Using VASP with PBEsol, we vary the pressure for Ta2Al3C4 (P6_3/mmc) until its density comes to 8.365 g/cm³, within 0.020 g/cm³. We can run the calculation at 0, 2.5, 5, 7.5 and 10 GPa, but not at any other setting.

We start at 0 GPa and obtain 8.182 g/cm³.

The value so far is too low. Since pressure raises the density, the next run moves to 2.5 GPa. It gives 8.272 g/cm³.

The straight line through the last two results meets the target at roughly 5.1 GPa. Running at the nearest setting, 5 GPa, gives 8.359 g/cm³.

With this, the target is met and the search is complete.